Picking one of the crystals of three elements by its minimum direct gap

The question here is which of 11 crystals of three elements has a minimum direct gap of 1.562 eV, within 0.100 eV. The minimum direct gap is calculated with PBE in VASP 6.6.1, one candidate at a time.

For reference, these are the volumes per atom of the candidates, known from earlier calculations:

```
candidate  structure  volume per atom (Å³)
CdSnF4          R-3m                15.335
SrHfO3          Cmcm                13.901
LiYO2         P2_1/c                13.175
Ca2OsH6        Fm-3m                10.541
InBN2          I-42d                 9.815
KTlO2           R-3m                16.446
LaInS3          P3m1                27.967
Li5NbO5         C2/m                 9.889
SnPbAs2          R3m                35.912
AgBiO2          C2/c                16.397
BiAsO4        I4_1/a                13.161
```

In earlier results for crystals of three elements, the ones with a larger volume per atom were mostly the ones whose minimum direct gap was smaller, and that guided the order of the search.

The first calculation, for BiAsO4, gave 2.898 eV. Too high, so the search moved to a larger volume per atom. The next candidate, KTlO2 with 16.446 Å³, gave 0.967 eV. A linear estimate from the last two results points to a volume per atom of about 15.434 Å³. I took CdSnF4, the nearest of those left with 15.335 Å³, and got 3.176 eV. That is too high, so the next candidate has a larger volume per atom: AgBiO2, with 16.397 Å³. It gave 1.592 eV. That matches the target of 1.562 eV within the tolerance, so this is the crystal I was looking for. It took four runs to find it.